### Finding the biaxial strain in the (001) plane that gives TaAs (I4_1md) the wanted mean nearest-neighbour distance

The aim is to locate the biaxial strain in the (001) plane for which TaAs (I4_1md) has a mean nearest-neighbour distance of 2.5947 Å, accurate to 0.0005 Å, and VASP calculations at the PBEsol level serve this purpose. It should be kept in mind that the available settings are limited to -1, -0.5, 0, +0.5 and +1 %.

Starting at 0 %, one obtains 2.5966 Å. The result so far was too high, and since stretching a crystal usually moves its atoms apart, the next run used -0.5 %, which gave 2.5944 Å.

Since this meets the target of 2.5947 Å within the tolerance, the search ended here, having required two runs in all. Interpolated between the runs, the setting for a value of precisely 2.5947 Å is about -0.432 %.